### Selecting among crystals that contain sulfur by density

Using r2SCAN+rVV10 in VASP 6.6.1, we calculate the density of 11 crystals that contain sulfur one by one until a value of 7.188 g/cm³, within 0.100 g/cm³, is found. The table below gives the known mean atomic mass for every candidate.

| candidate | structure | mean atomic mass (u) |
|---|---|---|
| BiAsTe2S | R3m | 114.23 |
| Ge8Te3Se4S | Pm | 81.99 |
| Bi2Se2S | R-3m | 121.59 |
| YScAg2S4 | Cmm2 | 59.73 |
| GeSeS | Pm | 61.22 |
| Sb4SeS | P-3m1 | 99.68 |
| MgS | rock salt | 28.18 |
| TiSnS4 | P-3m1 | 49.14 |
| Hf2TaSe4S2 | P3m1 | 101.99 |
| Mo2Se3S | P3m1 | 76.81 |
| Ge3SO6 | Cmcm | 34.59 |

Among crystals that contain sulfur, a higher mean atomic mass mostly goes with a higher density, according to earlier results. The search uses this trend. For Mo2Se3S, the first candidate, the density comes out as 6.379 g/cm³. This is below the target, so a crystal with a higher mean atomic mass is next: Sb4SeS, with 99.68 u. It gives 6.013 g/cm³. Contrary to the rule of thumb, Sb4SeS moved the result away from the target. The mean atomic mass thus does not determine the outcome alone, and the search goes on. Since the result falls short of the target, the next candidate has a higher mean atomic mass. This is Bi2Se2S (121.59 u), which gives 7.202 g/cm³. This crystal meets the target, and no further candidates are examined.